At which biaxial strain in the (010) plane does the density of AlGaInN3 (Cm) come to 5.32 g/cm³, give or take 0.02 g/cm³? We answer this with PET-OMat-S runs in UPET. The available settings are limited to -2.4, -1.2, 0, +1.2 and +2.4 %, and the answer must be sought among these.

At +1.2 % the first run comes out at 5.42 g/cm³. +2.4 % is the next setting to try, since the current value is too high and stretching a crystal usually lowers its density. It comes out at 5.33 g/cm³. That matches 5.32 g/cm³ within the tolerance. Search finished.